## Search for a prescribed phonon-limited resistivity at 300 K among crystals that contain molybdenum

Among 10 crystals that contain molybdenum, we seek one with a phonon-limited resistivity at 300 K of 20 μΩ cm ± 1 μΩ cm, computing candidates in turn with r2SCAN using the unnamed plane-wave code.

Previously calculated Drude plasma energies of the candidates are given below.

```
candidate  structure  Drude plasma energy (eV)
TaW2Mo       Heusler                       7.2
TiTaMo2         P4mm                       6.3
TiVMoC2          R3m                       4.2
NbMoN           P3m1                       6.7
NbMoSi4       P4/mmm                       3.7
Ta2VMo3       P4/mmm                       7.6
NbMo3         P4/mmm                       7.6
VMo2N3           R32                       6.0
TaMo       CsCl type                       8.0
WMo2          P4/mmm                       7.6
```

Earlier results show that crystals that contain molybdenum with a higher Drude plasma energy mostly have a lower phonon-limited resistivity at 300 K. The selection follows this trend.

1. We start with VMo2N3, whose phonon-limited resistivity at 300 K comes out as 16 μΩ cm.
2. The value is too low. TiVMoC2, with a lower Drude plasma energy (4.2 eV), gives 20 μΩ cm.

The search ends with TiVMoC2, whose value of 20 μΩ cm meets the target.